The aim was a mean nearest-neighbour distance of 3.1140 Å for BaSe (rock salt), within 0.0100 Å, by adjusting the share of Ba replaced by Pb. All runs were PET-OMAD-S calculations in UPET. The calculations can only be run at 0, 25, 50, 75 and 100 %.

The first run, at 0 %, gave 3.2806 Å. The first run used a setting at one end of the range, and its result was too high. That leaves only the settings on one side, so I tried 50 % next, which gave 3.1676 Å.

A straight line through the last two runs reaches the target at about 74 %. The nearest available setting is 75 %, which gave 3.1174 Å. That falls within the tolerance, so no further runs were needed.